This search runs through 13 crystals that contain barium to find a mean nearest-neighbour distance of 2.1710 Å, allowing 0.0400 Å. Calculations with PET-MAD-S 1.6 in UPET 0.3.1 are done for one crystal at a time. For all candidates, the mean atomic mass is known in advance. The values are as follows.

| candidate | mean atomic mass (u) |
|---|---|
| BaZrSb6 (C2/m) | 119.89 |
| Ba2YTaO6 (Fm-3m) | 64.05 |
| BaZrTe3 (P6_3/mmc) | 122.27 |
| BaGe2 (I4_1/amd) | 94.20 |
| BaHfBiAs (R3m) | 149.93 |
| BaAgSeF (P4/nmm) | 85.79 |
| BaAlSiH (P3m1) | 48.35 |
| BaSrTi2O6 (P4/mmm) | 41.67 |
| Ba2HCl2F (P-4m2) | 60.93 |
| BaCd2Sb2 (P-3m1) | 121.13 |
| BaLiF3 (cubic perovskite) | 40.25 |
| Ba2NF (P-3m1) | 76.92 |
| BaGe3SnO9 (P-6c2) | 44.14 |

Previous results for crystals that contain barium relate the two properties. Those with a higher mean atomic mass mostly have a larger mean nearest-neighbour distance, and this directs the choice.

1. The search starts with BaSrTi2O6, which gives 2.1258 Å.
2. The result falls short of the target. The next candidate should have a higher mean atomic mass, and BaAlSiH, at 48.35 u, is chosen. It yields 2.1414 Å.

The calculation for BaAlSiH gives 2.1414 Å, which meets the target.